## Finding a crystal with a chosen minimum direct gap among crystals of four elements

One at a time, candidates from 16 crystals of four elements are calculated with RPBE in GPAW, until one shows a minimum direct gap of 0.764 eV within 0.070 eV. All structures used here had previously been relaxed with rev-vdW-DF2.

Already available for all candidates is the mean atomic mass, listed here:

```
candidate	mean atomic mass (u)
WSiAs2O8 (Pm)	40.8
SiAs2TeO8 (Pm)	36.1
GeSnSeS (Pmn2_1)	75.6
WMoTeSe3 (P3m1)	107.4
SnPbSeC (R3m)	104.2
GaB5As3N3 (P-6m2)	32.5
GeSnTeSe (Pm)	99.5
GeSnBi4Te8 (C2/m)	146.3
MoSiAs2O8 (Pm)	33.5
GeBiSbTe4 (Pm)	130.5
GeSnBi4Se8 (C2/m)	118.5
GaB5P3N3 (P-6m2)	21.6
AlB5P2N4 (P3m1)	16.6
WMoTe2Se2 (P3m1)	115.5
GeSnBi4S8 (C2/m)	91.7
Ge2Sn3Se5S5 (P3m1)	70.4
```

Earlier results for crystals of four elements show that those with a higher mean atomic mass mostly have a smaller minimum direct gap. This guides the choice of the next candidate.

For the first candidate, AlB5P2N4, the result is 0.997 eV. To bring the value down, a crystal with a higher mean atomic mass is chosen: GaB5As3N3, at 32.5 u. It gives 0.388 eV. By a linear estimate from the last two results, the target lies near a mean atomic mass of 22.7 u. The closest remaining candidate is GaB5P3N3 (21.6 u), which gives 0.718 eV. Since the value is within the tolerance, this crystal is the answer, and no further crystals need to be checked.